### Target lattice parameter c of Zr2AuBiO6 (P4/mmm) and the corresponding pressure

A lattice parameter c of 8.321 Å, within 0.005 Å, was sought for Zr2AuBiO6 (P4/mmm) by varying the pressure. All runs were performed with PBEsol in VASP 6.6.1. Calculations can be performed only at the following settings: 0, 1.5, 3 and 6 GPa.

The calculation at 0 GPa, the first of the series, gave 8.368 Å. Because pressure usually shortens the lattice parameters, a value that is too high indicates on which side the next setting should lie. Accordingly, 3 GPa was tried, with a result of 8.338 Å. According to a straight line through the two latest results, the target lies at about 4.7 GPa. At 6 GPa, the nearest possible setting, 8.311 Å was obtained. Between 3 GPa and 6 GPa, two neighbouring settings, the target of 8.321 Å is passed, but neither result lies within the tolerance. The nearer one belongs to 6 GPa and amounts to 8.311 Å. On a straight line between the two, the target would be reached at about 4.9 GPa.